At which share of Al replaced by Zn would the distance to the site's neighbours of TaNbAl6 (P4/mmm) come to 2.821 Å, within 0.001 Å? We answered this with PBE runs in VASP. Only the settings 0, 4.17, 8.33 and 16.67 % were accessible to the calculations.

At 16.67 %, the first result was 2.819 Å. With the first run at one end of the range and its value too low, the remaining settings all lay on one side. We ran 4.17 % next and obtained 2.826 Å. With the target between the values at 4.17 % and 16.67 %, the next choice was 8.33 %. This gave 2.821 Å. This was within the tolerance, and the search ended after three runs.